Setting the volume per atom of HfB2 (P6/mmm) by varying the isotropic strain

For HfB2 (P6/mmm), we look for the isotropic strain that brings the volume per atom to 9.66 Å³, within 0.06 Å³. The runs are done with PBE in the unnamed plane-wave code. Runs can only be done at -2.5, -2, -1.5, -1, 0, +0.5, +1.5, +2, +2.5 and +3 %. Nothing in between is available.

We start at 0 % and obtain 9.96 Å³. So far the result is too high. It is known that a stretched lattice has more volume per atom. This points to -2.5 % as the next setting, and it gives 9.23 Å³. Joining the last two results by a straight line gives about -1.03 % for the target. At -1 %, the nearest setting, the result is 9.66 Å³. That is close enough to the target of 9.66 Å³, so the search stops here after three runs.